The target is a volume per atom of 25.8 Å³, within 0.5 Å³, and the candidates are 12 crystals that contain gold. Calculations with PBE+U in VASP are run for one candidate after another. The search is guided by the mean atomic mass, which is known for each candidate and listed here.

| candidate | structure | mean atomic mass (u) |
|---|---|---|
| Gd2In5Au3 | P-4m2 | 148 |
| Gd2Ga6Au2Si3 | I4mm | 93 |
| Li3Cr2AuO6 | C2/m | 35 |
| VNiAuF6 | P4_2nm | 47 |
| FeNiAu2F7 | Imma | 58 |
| RbGd2Au3Te5 | Cmcm | 148 |
| Gd3Hf2AuBi3 | P6_3/mcm | 184 |
| GdAu3PtB | P6/mmm | 159 |
| Gd2AuAsP2 | Pnma | 108 |
| V3AuO8 | P2_1/m | 40 |
| Li2Gd3Au7Sn2 | Pnnm | 150 |
| CrAuF4 | P2_1/m | 54 |

Earlier results for crystals that contain gold show that those with a higher mean atomic mass mostly have a larger volume per atom. The next candidate is chosen with this in mind.

The first crystal to be calculated is VNiAuF6, and the result is 13.8 Å³. Because the value is too low, the search turns to Gd2In5Au3, which has a higher mean atomic mass (148 u). The calculation gives 24.9 Å³. From the last two points, a straight line predicts a mean atomic mass of roughly 156 u. The nearest remaining crystal is GdAu3PtB, with 159 u. It yields 18.0 Å³. With GdAu3PtB, the result moved away from the target instead of toward it. The mean atomic mass is a useful guide but not a complete one, and the search continues. To bring the value up, the next candidate should have a higher mean atomic mass. The choice is Gd3Hf2AuBi3, at 184 u, which gives 26.0 Å³. This value matches 25.8 Å³ within the tolerance, so this crystal is the one that was looked for.